How to find the share of Sn replaced by Ge that gives AuPtSn8 (C222) a wanted density

Our question is simple to state: what share of Sn replaced by Ge brings the density of AuPtSn8 (C222) to 9.17 g/cm³, to within 0.01 g/cm³? Calculations with PBEsol in VASP will tell us. Runs are available at 0, 25, 62.5, 87.5 and 100 % and at no other settings.

We start at 100 % and get 8.94 g/cm³. The value from the first run, made at the end of the range, is too low. The remaining settings all lie on one side, so 62.5 % comes next. It yields 9.08 g/cm³. Drawing a straight line through the last two results, we expect the target near 38 %. We run at 25 %, the closest setting we can use, and get 9.17 g/cm³. This lies within the tolerance, so we are done.

To close this part, the following table gathers all the runs in the order they were carried out.

```
share replaced (%)  density (g/cm³)
100                            8.94
62.5                           9.08
25                             9.17
```